### Searching over the strain along [001] under uniaxial stress for a wanted mean nearest-neighbour distance of TiSiO4 (Cmmm)

Which strain along [001] under uniaxial stress gives TiSiO4 (Cmmm) a mean nearest-neighbour distance of 1.833 Å? A result within 0.001 Å counts as a hit. Runs are made with rigid-ion Morse in LAMMPS 22 Jul 2025. The runs are limited to 0, +1.5, +3 and +4.5 %.

At 0 %, the first run gives 1.841 Å. The first run was made at an extreme setting. Its result was too high. That leaves only the settings on one side. The next choice is +3 %, which gives 1.832 Å. The value lies within the tolerance. We stop after two runs.